The aim is to find the thickness of a film with (001) faces that gives Ni3Sn2 (Pnma) a mean nearest-neighbour distance of 2.4999 Å, to within 0.0020 Å. Runs with r2SCAN in the unnamed plane-wave code settle the question. Runs are available only at the following settings: 4.1, 8.2, 12.3 and 16.4 Å.

Starting at 12.3 Å, the calculation gives 2.5094 Å. Since the result lies above the target and one run says nothing about the trend, a second run is made at 16.4 Å. It yields 2.5119 Å. Wrong direction. Switching to the other side, the run at 8.2 Å gives 2.5008 Å. That is within the tolerance, so the search ends here.